For Nb3Sb (Pm-3n), we seek the strain along [001] under uniaxial stress giving a density of 9.04 g/cm³, with a tolerance of 0.01 g/cm³, from PBE calculations carried out in VASP. Calculations are available only at -3.6, -2.4, -1.2 and 0 %.

At -1.2 %, the first calculation yields 8.93 g/cm³. The value so far is too low. Since stretching a crystal usually lowers its density, the next run used -3.6 %, which gave 9.04 g/cm³. The target of 9.04 g/cm³ is thus met within the tolerance, and the search stops here.